**Selection of a crystal with a target effective hole mass from crystals of space group R3m**

Which of 16 crystals of space group R3m has an effective hole mass of 0.37 mₑ, within 0.02 mₑ? The candidates are calculated one by one with PBEsol in VASP. The table below gives, for each candidate, the minimum direct gap from earlier calculations.

```
candidate    minimum direct gap (eV)
SrPH                             1.5
Mg2ZnCd4Se7                      0.8
Sc2Al2GaN5                       2.8
LiBiTe2                          1.2
Mg2Zn3S5                         2.3
ScTlSeS                          1.2
AlIn3P4                          1.0
Si5Ge9                           0.5
Zn3Be2SeS4                       2.7
Al3Ga4Sb7                        0.3
Li2Mg2PN                         0.6
Al4GaSbAs4                       0.6
Al4InP5                          2.0
CuSbS2                           1.2
In4CdP4Se                        0.4
NaYBr2Cl2                        3.8
```

For crystals of space group R3m, earlier results indicate that the effective hole mass is mostly larger where the minimum direct gap is larger. The choice of the next candidate follows this. A first calculation for Zn3Be2SeS4 yields 0.47 mₑ. As the value exceeds the target, the next candidate is chosen with a smaller minimum direct gap. This is Mg2Zn3S5 (2.3 eV), which yields 0.51 mₑ. The value obtained for Mg2Zn3S5 departs from the target rather than approaching it. This shows that the minimum direct gap is not the only relevant factor, and further candidates are considered. Since the value is too high, a candidate with a smaller minimum direct gap follows, namely SrPH with 1.5 eV. The calculation gives 0.30 mₑ. A straight line through the last two results puts the target at a minimum direct gap of about 1.8 eV. Al4InP5 comes nearest among those left, at 2.0 eV. It gives 0.36 mₑ. Having reached the target after four runs, the search ends with this crystal.